The pressure at which the mean nearest-neighbour distance of ZnCdSeS (P3m1) reaches 2.411 Å, within 0.002 Å, is sought by calculations with Stillinger-Weber in LAMMPS. Calculations are available for 0, 1, 2 and 4 GPa only.

The search is started at 0 GPa, which gives 2.454 Å.

It is known that pressure usually brings the atoms closer together. As the current value is too high, 1 GPa is run next and gives 2.443 Å.

Linear estimation from the last two results gives about 3.9 GPa. At 4 GPa, the nearest setting available, 2.412 Å is obtained.

With this, the tolerance is satisfied. In total, three runs were made.